**Control of the minimum direct gap of ZrSnPb2O6 (I4mm) by biaxial strain in the (001) plane**

The aim was to find the biaxial strain in the (001) plane that brings the minimum direct gap of ZrSnPb2O6 (I4mm) to 3.00 eV, within 0.01 eV. The calculations used r2SCAN+rVV10 in the unnamed plane-wave code. Before these calculations, the structures were relaxed with PBE, which is a different method. No setting other than -0.5, 0, +0.5 and +1 % is accessible to the calculations.

At 0 %, the first calculation gave 3.06 eV.

Since one run alone gives no direction and the value was too high, a second run followed at +1 %. It yielded 2.94 eV.

A linear estimate from the last two runs places the target near +0.50 %. We used the nearest available setting, +0.5 %, and obtained 3.00 eV.

This meets the tolerance. In total, the search required three runs.